At which biaxial strain in the (100) plane does MgPb7S8 (P2/m) have a mean nearest-neighbour distance of 2.8423 Å? Tolerance 0.0008 Å. Runs use MACE-MPA-0 in MACE. Settings are limited to -3, -2, -1 and 0 %. Other values cannot be run.

Initial setting -1 %. Got 2.8554 Å. So far the value is too high. We know that stretching a crystal usually moves its atoms apart. That points to -3 %, which gives 2.8426 Å. The result is within the tolerance. The search is finished after two runs.